## Setting the mean nearest-neighbour distance of K3BrCl2 (I4/mmm) by varying the strain along [110] under uniaxial stress

At which strain along [110] under uniaxial stress does the mean nearest-neighbour distance of K3BrCl2 (I4/mmm) reach 3.1141 Å, within 0.0007 Å? Calculations with PET-OMAD-S in UPET answer this. Runs can only be done at 0, +1, +2 and +3 %. Nothing in between is available.

The search begins at +1 %, with a result of 3.1231 Å. This is too high, and a single run does not show which way to go. A second run at +2 % gives 3.1183 Å.

Joining the last two results by a straight line gives about +2.9 % for the target. At +3 %, the nearest setting, the result is 3.1139 Å. That is close enough to the target of 3.1141 Å, so the search stops here after three runs.

The table lists all runs described above, in the order in which they were made.

| strain (%) | mean nearest-neighbour distance (Å) |
|---|---|
| 1 | 3.1231 |
| 2 | 3.1183 |
| 3 | 3.1139 |